**Locating the biaxial strain in the (110) plane at which CoSi2 (fluorite) reaches the wanted density**

This search fixes the biaxial strain in the (110) plane for which CoSi2 (fluorite) reaches a density of 5.24 g/cm³, give or take 0.01 g/cm³. Calculations: PBEsol, VASP 6.6.1. The only settings we can calculate are -2.25, -1.5, -0.75 and 0 %.

At 0 % the calculation returns 5.10 g/cm³. So far the value is too low, and stretching a crystal usually lowers its density. This points to −1.5 % as the next setting. It gives 5.19 g/cm³. We fit a straight line to the last two runs, which hits the target near −2.33 %. The run at −2.25 %, closest to that, gives 5.24 g/cm³. The value is close enough to 5.24 g/cm³, so the search closes after three runs.